Picking from sheets that contain germanium a crystal with the right electron affinity

I looked for one of 10 sheets that contain germanium with an electron affinity of 4.65 eV within 0.10 eV, calculating the candidates one by one with HSE06@PBE in GPAW 26.7.0. I should mention that the crystal structures were relaxed beforehand with rev-vdW-DF2, not with the method used here.

The table below gives the band gap for each candidate, taken from earlier calculations.

| candidate | form | band gap (eV) |
|---|---|---|
| GePbO2 | single layer | 3.273 |
| GeBiSbTe4 | 2 layers | 0.778 |
| Ge2TeSe | single layer | 0.899 |
| Ge4TeSe3 | 2 layers | 0.969 |
| GeSiO3 | single layer | 5.505 |
| TlGeF3 | single layer | 5.495 |
| Ge2Sb2Se5 | 2 layers | 0.453 |
| Ge2Bi3SbTe8 | single layer | 1.336 |
| Ge2NCl | 2 layers | 1.346 |
| GeSnSe2 | 4 layers | 1.014 |

For sheets that contain germanium, previous results suggest that where the band gap is larger, the electron affinity is mostly smaller. I let that guide the search.

The first candidate was TlGeF3, with an electron affinity of 1.63 eV. Since the result is below the target, I picked GeBiSbTe4, whose band gap is smaller, at 0.778 eV. It came out at 4.01 eV. Too low, so I moved to a crystal with a smaller band gap, namely Ge2Sb2Se5 (0.453 eV), which gave 4.62 eV. This crystal fits the target, so no further candidates needed checking.